Task: find the biaxial strain in the (0001) plane at which the volume per atom of GaInP2 (P3m1) reaches 24.244 Å³, within 0.060 Å³. Calculations use PBE in VASP 6.6.1. The search is confined to -1.6, -0.8, 0, +0.8 and +1.6 %, since runs are possible at these settings only.

A first run at 0 % gives a value of 23.611 Å³. Status: the value is too low. It is known that stretching a crystal usually gives it more volume. Setting +0.8 % lies on the side this indicates, and its result is 23.910 Å³. A straight line through the two latest points meets the target near +1.69 %, so +1.6 % is chosen. Result: 24.212 Å³. This agrees with the target within tolerance, which ends the search.